The question here is what pressure brings the lattice parameter a of Al4Sb2AsP (Pm) to 5.82 Å, within 0.01 Å. Runs with PBE in ABINIT 10.8.3 are used to find it. The data set contains runs for 0, 1.5, 3 and 4.5 GPa, and for no other settings.

The first setting tried is 0 GPa, and the result is 5.89 Å.
At this point the value is too high. The search continues on the side given by the fact that pressure usually shortens the lattice parameters, which leads to 1.5 GPa and a result of 5.84 Å.
That moved toward the target without reaching it. Going further, to 3 GPa, gives 5.79 Å.
No setting meets the tolerance. The target of 5.82 Å lies between the results for 1.5 GPa and 3 GPa, which are neighbouring settings, but neither result is close enough. The closest is 1.5 GPa, with 5.84 Å. A straight line between the two results reaches 5.82 Å at about 2.1 GPa.